Density search among crystals of three elements

Candidates: 12 crystals of three elements. Target density 4.29 g/cm³ ± 0.08 g/cm³. One calculation per candidate, PBE, the unnamed code.

Table of candidates with mean atomic mass, known in advance:

\begin{tabular}{lrr}
\hline
candidate & structure & mean atomic mass (u) \\
\hline
Al2GaP3 & P31m & 36 \\
Be3H4Br2 & P-3m1 & 21 \\
Ge2Sb2O & P-3m1 & 81 \\
BeCd2S3 & Cc & 55 \\
YGaS & P4\_2/mmc & 64 \\
V2MoS6 & P-31m & 43 \\
Mg2CdTe3 & P6\_3mc & 91 \\
Ga2SnO3 & I4/mmm & 51 \\
ZnCd3O & Pm-3m & 84 \\
TiAl2C2 & P6/mmm & 25 \\
Rb2ZrH4 & P4mm & 38 \\
Mg2Ti3O3 & P1 & 30 \\
\hline
\end{tabular}

For crystals of three elements, earlier results give a trend: where the mean atomic mass is higher, the density is mostly higher. The choice of candidates follows this. Start with Al2GaP3: 2.87 g/cm³. Below target, so higher mean atomic mass next: YGaS, mean atomic mass 64 u, gives 4.64 g/cm³. Linear estimate puts the mean atomic mass at about 58 u, so BeCd2S3 (55 u) is next. It gives 4.27 g/cm³. This is the crystal sought. Search closed.